Which of 14 films that contain germanium has an electron affinity of 3.385 eV, to within 0.050 eV? To answer this, the electron affinity is calculated for one candidate at a time, with r2SCAN in the unnamed code. The geometries were not relaxed with the method used here but beforehand with PBEsol. Earlier calculations give the band gap for every candidate, as set out in the following table.

\begin{tabular}{lrrr}
\hline
candidate & crystal structure & film & band gap (eV) \\
\hline
Si5Ge4C(100) & Imm2 & 3.7 Å & 0.84 \\
PdRuGe2(100) & P2\_1 & 4.8 Å & 0.17 \\
Ge3Sn(11-20) & P3m1 & 8.3 Å, H-capped & 1.40 \\
Si3GeSnC3(11-20) & R3m & 6.7 Å & 0.40 \\
Ge3Pb(11-20) & P3m1 & 4.2 Å & 0.54 \\
Si2Ge4Sn3C(100) & Imm2 & 4.0 Å & 0.52 \\
SiGe2Sn(11-20) & P3m1 & 8.2 Å, H-capped & 1.48 \\
Si5Ge3C2(010) & Cm & 7.1 Å & 0.30 \\
Ge4Sn2Te3Se3(010) & Cm & 12.5 Å & 0.63 \\
Si2Ge3Sn(11-20) & P3m1 & 8.1 Å, H-capped & 1.41 \\
Si4GeC(11-20) & P3m1 & 3.6 Å & 0.73 \\
GeTe2O6(010) & P2\_1/c & 6.9 Å & 3.04 \\
Hf2CoCuGe2(11-20) & R3m & 4.1 Å & 0.21 \\
GeSnSb2Te5(010) & Cm & 12.2 Å & 0.57 \\
\hline
\end{tabular}

Among films that contain germanium, a larger band gap has mostly gone together with a smaller electron affinity in earlier results, and this is used to choose among the candidates.

For the first candidate, Si2Ge4Sn3C(100), the electron affinity comes out at 4.282 eV. As the result lies above the target, the next choice is SiGe2Sn(11-20), with a larger band gap of 1.48 eV. It gives 3.359 eV. That matches the target, 3.385 eV, and the search ends here.